### The density of Ni3Cu (Cu3Au type) as a function of pressure

We look for the pressure at which the density of Ni3Cu (Cu3Au type) reaches 9.58 g/cm³, within 0.02 g/cm³, using PBEsol in VASP 6.6.1. We can run at 0, 2, 4, 6 and 8 GPa only.

A first run at 0 GPa returns 9.39 g/cm³. So far the result is too low. Given that pressure raises the density, 4 GPa is the natural next step, and it gives 9.57 g/cm³. That is close enough to the target of 9.58 g/cm³, and the search stops here.